At which biaxial strain in the (001) plane does the volume per atom of Mg5ZnO6 (Cmmm) come to 9.361 Å³, within 0.010 Å³? Calculations with PBEsol in Quantum ESPRESSO are used to answer this. Only the settings -1, -0.5, 0, +0.5 and +1 % were available for the runs.

At 0 %, the first run yields 9.420 Å³. With the value too high, the choice of the next setting follows from the fact that stretching a crystal usually gives it more volume. It is -0.5 %, with a result of 9.360 Å³. Here the target of 9.361 Å³ is met within the tolerance, after two runs in total. By interpolating between the runs, the setting that gives exactly 9.361 Å³ comes to about -0.492 %.